The task is to locate the biaxial strain in the (001) plane for which the band gap of Li2MnF4 (Cmmm) equals 1.88 eV, with a tolerance of 0.01 eV. All runs use PBEsol in Quantum ESPRESSO. Calculations are available only at -2, -1, 0, +1 and +2 %, so the question can be answered only for these settings.

The first run, at 0 %, gives 1.96 eV. A second run at +2 % serves to find the direction, as the first value is too high. This run yields 1.88 eV. The result is close enough to the target value of 1.88 eV, so the search ends after two runs.